The goal is a crystal with a maximum zone-centre phonon frequency without LO shift of 328.79 cm⁻¹, within 20.00 cm⁻¹. The candidates are 11 crystals that contain scandium. We compute them one after another with PET-MAD-S 1.6 in UPET. The following table lists the bulk modulus of every candidate from earlier calculations.

| candidate | bulk modulus (GPa) |
|---|---|
| YScGa2N4 (R-3m) | 202.9 |
| YSc4N5 (C2/m) | 178.9 |
| ScAlGaN3 (P3m1) | 237.0 |
| ScZr3Si4 (Imm2) | 122.4 |
| YSc2GaN4 (R3m) | 188.8 |
| ScAg3Bi2Se6 (P-3m1) | 60.8 |
| Sc2PCl3 (P4/mmm) | 67.4 |
| Sc2Hf2Al3 (P6/mmm) | 79.7 |
| YSc2InN4 (I4/mmm) | 181.8 |
| ScCu2 (I4/mmm) | 100.0 |
| Y2ScGaN4 (P2/m) | 170.9 |

Earlier results for crystals that contain scandium show that a higher bulk modulus mostly goes with a higher maximum zone-centre phonon frequency without LO shift. This trend guides the choice of candidates.

We start with YSc2GaN4, which gives 672.26 cm⁻¹. The value lies above the target, so we move to a lower bulk modulus. ScAg3Bi2Se6 has 60.8 GPa and gives 241.75 cm⁻¹. Fitting a straight line to the last two results gives a bulk modulus of about 86.7 GPa. Of the candidates left, Sc2Hf2Al3 lies closest with 79.7 GPa. The calculation returns 394.47 cm⁻¹. The last two results define a straight line. It meets the target at a bulk modulus of roughly 71.6 GPa. We take Sc2PCl3 (67.4 GPa), the nearest candidate left, and obtain 279.93 cm⁻¹. A total of four runs did not yield the wanted crystal. The search rule, together with these results, points to a bulk modulus between 67.4 GPa and 79.7 GPa. None of the untried candidates has a bulk modulus within these bounds. The result closest to the target was that of Sc2PCl3, at 279.93 cm⁻¹.